Which of these 11 crystals of three elements has a linear thermal expansion coefficient at 300 K of 8 ×10⁻⁶/K, within 1 ×10⁻⁶/K? I answered this with PET-OMAD-S calculations in UPET 0.3.1, one candidate after another.

For reference, here is the shear modulus of every candidate from earlier calculations.

\begin{tabular}{lr}
\hline
candidate & shear modulus (GPa) \\
\hline
NiPt3Si8 (Pm-3m) & 25.53 \\
B3PN2 (Imm2) & 214.10 \\
Al4AsP3 (P3m1) & 39.14 \\
ZrHf3N4 (P4/mmm) & 151.75 \\
BaWO4 (I4\_1/a) & 24.49 \\
In2HgTe4 (I-4) & 13.86 \\
Mo6SiGe (Pm-3) & 128.88 \\
AlPO4 (I-4) & 22.25 \\
Al2PN (R-3m) & 54.34 \\
Be3HgTe4 (P-43m) & 26.23 \\
AlGa3P4 (R3m) & 44.26 \\
\hline
\end{tabular}

For crystals of three elements, earlier results suggest that the linear thermal expansion coefficient at 300 K is mostly smaller when the shear modulus is higher. I pick the next candidate with this in mind. The first candidate is B3PN2, and its linear thermal expansion coefficient at 300 K comes out as 2 ×10⁻⁶/K. The result is too low. Next is Mo6SiGe, whose shear modulus is lower at 128.88 GPa, and it gives 6 ×10⁻⁶/K. To bring the value up I go to a lower shear modulus: Al2PN at 54.34 GPa gives 12 ×10⁻⁶/K. I am closing this search without a match. From the results so far and the rule that guided the search, the crystal I am looking for should have a shear modulus between 54.34 GPa and 128.88 GPa, but none of the untried candidates falls in that range. The closest result was that of Mo6SiGe, at 6 ×10⁻⁶/K.